For LuNi5 (P6/mmm), the aim is to find the biaxial strain in the (11-20) plane at which the density comes to 10.03 g/cm³, within 0.03 g/cm³, using PBEsol calculations in VASP. Only the settings -2.4, -1.2, 0, +1.2 and +2.4 % were available for the runs.

The first run, at 0 %, gives 10.17 g/cm³. It is known that stretching a crystal usually lowers its density. With the present value too high, the next run therefore uses +1.2 %, which yields 10.02 g/cm³.

This is within the tolerance, so the search ends here. Exactly 10.03 g/cm³ would follow, by interpolation between the runs, at about +1.12 %.